In this example we ask at which pressure the density of Zr3Hf2O10 (R-3m) reaches 8.16 g/cm³, within 0.01 g/cm³. We answer the question with calculations using TPSS in VASP. The calculations can be carried out only at the following settings: 0, 2, 4 and 6 GPa.

The first run, at 0 GPa, gives 7.98 g/cm³. The current value is too low. From physics we expect the following: pressure raises the density. Following this, we continue with 2 GPa and obtain 8.04 g/cm³. The last two runs define a straight line, which crosses the target at approximately 6.0 GPa. At the nearest available setting, 6 GPa, we obtain 8.16 g/cm³. Since this value is close enough to the target of 8.16 g/cm³, the search is complete. It took three runs.

The table below lists all the runs described above, in the order in which they were carried out.

| pressure (GPa) | density (g/cm³) |
|---|---|
| 0 | 7.98 |
| 2 | 8.04 |
| 6 | 8.16 |